Calculations with r2SCAN+rVV10 in VASP are made for one candidate at a time, to find which of 13 crystals that contain barium has a band gap of 0.741 eV within 0.100 eV. Structures relaxed previously with r2SCAN were used for these calculations. Values of the mean atomic mass are known for all candidates and are summarised below.

```
candidate   structure  mean atomic mass (u)
BaO          P4_2/mnm                 76.66
BaSn5          P6/mmm                121.81
Ba2Na2CS        P-6m2                 60.79
BaAg2SnS4        I222                 75.00
Ba3Ti2SnO9       Cmmm                 51.36
BaSrTiSnO6       Pmmm                 48.75
BaRh2Bi2       I4/mmm                152.22
BaRh2Sb2       I4/mmm                117.33
Ba2Li2CS        P-6m2                 55.44
BaRu2As2       I4/mmm                 97.86
BaAu2S2        I4/mmm                119.08
Ba4Sb3          I-43d                130.66
Ba3Ti2PbO9       Cmmm                 57.26
```

Earlier results for crystals that contain barium indicate that a higher mean atomic mass mostly comes with a smaller band gap, and the candidates are chosen with this in mind.

1. The first candidate is Ba2Na2CS, for which a band gap of 0.517 eV is obtained.
2. Too low a value is obtained, so the search moves to a lower mean atomic mass. For Ba2Li2CS, with 55.44 u, the result is 0.673 eV.

This crystal is therefore the one sought, and the search is ended.